Search among crystals that contain sulfur for a given minimum direct gap

A minimum direct gap of 2.49 eV, within 0.08 eV, is the target for a search among 14 crystals that contain sulfur. The calculations use PBE in GPAW 26.7.0, one candidate after another. Structural relaxation preceded these calculations and used LDA.

Known values of the mean atomic mass for all candidates:

| candidate | mean atomic mass (u) |
|---|---|
| Ca2ZrTiS2O4 (I4mm) | 35 |
| Zn3BeCd4S8 (Pm) | 57 |
| ZrTiSn2S2O4 (I4mm) | 50 |
| MgPbS2 (R3m) | 74 |
| FeAsS (P2_1/c) | 54 |
| KNa5S6 (Amm2) | 29 |
| AgAuHgSiS4 (I-4) | 83 |
| Zn2SeS (P3m1) | 60 |
| Zn4SeS3 (P3m1) | 55 |
| PbS (rock salt) | 120 |
| Cd6Te3SeS2 (Cm) | 100 |
| SiSn3S8 (R-3m) | 53 |
| Al2S3 (R-3) | 30 |
| ZrTiS4 (P-4m2) | 45 |

Among crystals that contain sulfur, a higher mean atomic mass has mostly gone with a smaller minimum direct gap in earlier results, and the search uses this as a guide. First comes Ca2ZrTiS2O4. Its minimum direct gap is 2.36 eV. The result is too low. A crystal with a lower mean atomic mass follows, Al2S3 at 30 u, and gives 2.45 eV. This crystal meets the target of 2.49 eV within the tolerance and is the one that was looked for.